A screen of films with (11-20) faces by net spin moment per atom

We looked among 10 films with (11-20) faces for one whose net spin moment per atom came to 0.218 μB, within 0.040 μB, calculating one candidate after another with LDA in the unnamed code.

Previous calculations supplied the starting point, namely the density of states near the Fermi level of each candidate, listed here.

\begin{tabular}{lrrr}
\hline
candidate & crystal structure & film & DOS within 0.2 eV of the Fermi level (states/eV per atom) \\
\hline
Co2NiPt3(11-20) & – & 8 Å, Ni at the surface & 1.44 \\
CdNiO2(11-20) & P3m1 & 8.1 Å & 0.59 \\
CaMn2AsP(11-20) & P3m1 & 7.5 Å & 0.57 \\
FeCo2Pt3(11-20) & – & 8 Å, Fe at the surface & 1.20 \\
Fe3CoNiPt(11-20) & P3m1 & 7.9 Å & 1.04 \\
NaFeO2(11-20) & R-3m & 4.3 Å & 0.47 \\
CoPt(11-20) & R-3m & 5.3 Å & 1.34 \\
Co2Pt3Ir(11-20) & – & 8 Å, Ir at the surface & 1.46 \\
TiAlO3(11-20) & R3c & 7.4 Å & 0.43 \\
MnMoN2(11-20) & P6\_3/mmc & 4.2 Å & 0.77 \\
\hline
\end{tabular}

The choice of candidates drew on a pattern seen earlier in films with (11-20) faces: where the density of states near the Fermi level was higher, the net spin moment per atom was mostly larger as well.

1. FeCo2Pt3(11-20) was calculated first. Its net spin moment per atom came to 1.286 μB.
2. That was too high, so the next candidate had a lower density of states near the Fermi level: NaFeO2(11-20), with 0.47 states/eV per atom. It gave 0.719 μB.
3. Too high, and the search moved to a lower density of states near the Fermi level, choosing TiAlO3(11-20) (0.43 states/eV per atom), which gave 0.200 μB.

This was the crystal in question, since its value lay within the tolerance of the target.